Finding the right biaxial strain in the (100) plane for a chosen in-plane stress in Sc5InN6 (C2/m)

We want the biaxial strain in the (100) plane at which Sc5InN6 (C2/m) has an in-plane stress of -4.9 GPa, to within 0.5 GPa, and we find it with WC calculations in SIESTA. Results can be obtained for -1, -0.5, +0.5 and +1 % and nothing in between.

To begin with, a run at +1 % gives 4.4 GPa. The value so far is too high. Since more stretching needs more tensile stress, the next setting to try is -0.5 %, which gives -2.3 GPa.

The linear estimate from the last two runs is about -1.08 %. The nearest setting to that is -1 %, and the run there gives -4.7 GPa. With this result inside the tolerance, the search is complete after three runs.